Which of 9 crystals of space group P1 that contain phosphorus has a band gap of 1.582 eV, within 0.060 eV? We calculate the band gap with r2SCAN in VASP 6.6.1, one candidate at a time. Structure relaxation precedes these calculations and uses PBEsol.

The following list shows the mean atomic mass, known for all candidates.

```
candidate       mean atomic mass (u)
Al6Ga4In2As3P9                  48.9
Al5SbAs2P2                      46.8
In12BiSb2As3P6                  93.4
In12Bi2SbAs3P6                  97.0
Ga12BiSb2As3P6                  70.8
Al10Sb5As4P                     60.5
Al12BiSb2As3P6                  49.5
Ba2AsPBr2                       90.1
In4BiAsP2                      100.6
```

In crystals of space group P1 that contain phosphorus, a higher mean atomic mass usually comes with a smaller band gap, according to earlier results. The search relies on this. We start with Al12BiSb2As3P6. Its band gap comes out as 0.870 eV. The result stays under the target. The next candidate, Al5SbAs2P2, has a lower mean atomic mass (46.8 u) and gives 1.574 eV. The result matches the target of 1.582 eV within the tolerance. This is the crystal the search looks for.